Tuning the lattice parameter a of HgTe (zinc blende) by share of Hg replaced by Zn

This search aimed to find the share of Hg replaced by Zn that brings the lattice parameter a of HgTe (zinc blende) to 6.3011 Å, within 0.0200 Å. All runs used PBEsol in VASP 6.6.1. Runs were only possible at 0, 25, 50, 75 and 100 %.

A first run was made at 100 % and gave 6.0682 Å. After the first run at the end of the range gave too low a value, the only settings left were on one side of it. We ran 75 % next. The result was 6.1784 Å. From a linear estimate through the last two runs, the target lay at about 47 %. We ran the nearest available setting, 50 %, and got 6.2894 Å. That result met the target of 6.3011 Å, and no further runs were made.